The question here is the biaxial strain in the (001) plane at which SnS (Pnma) attains a minimum direct gap of 1.475 eV, within 0.006 eV, and it is answered by calculations with r2SCAN in VASP. Runs could be performed at -1.6, -0.8, 0, +0.8 and +1.6 % and at no other settings.

The first run, at 0 %, gives 1.488 eV. The value exceeds the target, and with only one run the direction is unknown. A second run at +1.6 % gives 1.565 eV. Going the other way to -0.8 % gives 1.458 eV, since the last step led away from the target. Between -0.8 % and 0 %, which are neighbours among the available settings, the target of 1.475 eV is crossed, yet both results miss the tolerance. Of these, 0 % comes closest at 1.488 eV. Linear interpolation places the target near -0.35 %.